We wish to identify which of 11 crystals that contain sulfur comes within 0.09 eV of a band gap of 2.08 eV. Each candidate is calculated separately in GPAW with HSE06@PBE. These calculations start from crystal structures that had been relaxed with PBE.

The table below gives the mean atomic mass of each candidate, which is known in advance.

| candidate | mean atomic mass (u) |
|---|---|
| Cd4TeS3 (Pmm2) | 84 |
| ZnCd3S4 (P3m1) | 66 |
| Na2LaLuS4 (C2/m) | 61 |
| NaAg2SbS4 (I-42m) | 61 |
| Mg2Zn2Cd2S5O (Cm) | 48 |
| ZnCd3S4 (P-43m) | 66 |
| Li4SO (P4/mmm) | 13 |
| Cd3Se2S (I-4m2) | 88 |
| Cd2Pb8Te5S5 (Cm) | 134 |
| Cd4TeSe2S (Pmm2) | 96 |
| BaPbSeS (R3m) | 114 |

It helps to know a trend seen in earlier results for crystals that contain sulfur: a higher mean atomic mass usually comes with a smaller band gap. We rely on this trend when picking candidates. A first calculation is made for Cd4TeS3. The result is 1.07 eV. Because this is too low, the next run is for Na2LaLuS4, a crystal with a lower mean atomic mass (61 u). It yields 3.40 eV. Since the value is too high, the next candidate should have a higher mean atomic mass. We take ZnCd3S4 (P3m1) (66 u) and find 2.09 eV. This crystal meets the target within the tolerance, which concludes the search.